Among 13 crystals that contain arsenic, one with a density of 4.719 g/cm³ is wanted, to within 0.080 g/cm³. The density is obtained for each candidate in turn with SevenNet-0+D3(BJ), using SevenNet 0.13.0. The search is guided by the mean atomic mass, known for all candidates and given below.

\begin{tabular}{lr}
\hline
candidate & mean atomic mass (u) \\
\hline
In2AsP (Pmn2\_1) & 83.88 \\
Ga5Sb4As (Imm2) & 91.06 \\
AlBAs2 (R3m) & 46.91 \\
AlIn6As6P (Cm) & 85.46 \\
Bi3AsO7 (P-1) & 73.99 \\
NaBiAsBr (R3m) & 96.70 \\
GaIn3As4 (P-43m) & 89.23 \\
AlInSbAs (Pmm2) & 84.62 \\
InAsO4 (P3\_121) & 42.29 \\
TaAsO5 (Pnma) & 47.98 \\
B2SbAs (P3m1) & 54.58 \\
Si3Ge3As2P4 (Cm) & 47.99 \\
Al2GaAs2P (P3m1) & 50.75 \\
\hline
\end{tabular}

The choice is guided by earlier results for crystals that contain arsenic: within that group, those with a higher mean atomic mass mostly show a higher density.

For Bi3AsO7, the first candidate, the density comes out at 8.693 g/cm³. This is too high, so the next candidate has a lower mean atomic mass: InAsO4, with 42.29 u. It gives 4.680 g/cm³. Being within the tolerance, this crystal satisfies the search, and no further candidates are examined.